**Finding the biaxial strain in the (001) plane that gives WMoO6 (P4/nmm) a target mean nearest-neighbour distance**

For WMoO6 (P4/nmm), I searched for the biaxial strain in the (001) plane that brings the mean nearest-neighbour distance to 1.8014 Å ± 0.0009 Å. All runs used r2SCAN in VASP. My runs are restricted to a fixed set of settings, namely -1, -0.5, 0, +0.5 and +1 %.

Starting point: 0 %, result 1.8101 Å. The last value was too high. Because stretching a crystal usually moves its atoms apart, I chose -0.5 % for the next run, and it gave 1.8058 Å. From a straight line through the last two runs I expected the target near -1.01 %. The run at -1 %, the nearest setting, gave 1.8016 Å. The result lies within the tolerance of the target, so no further runs are needed.

For reference, I collect every run from this section below, in the order they were carried out.

| strain (%) | mean nearest-neighbour distance (Å) |
|---|---|
| 0 | 1.8101 |
| -0.5 | 1.8058 |
| -1 | 1.8016 |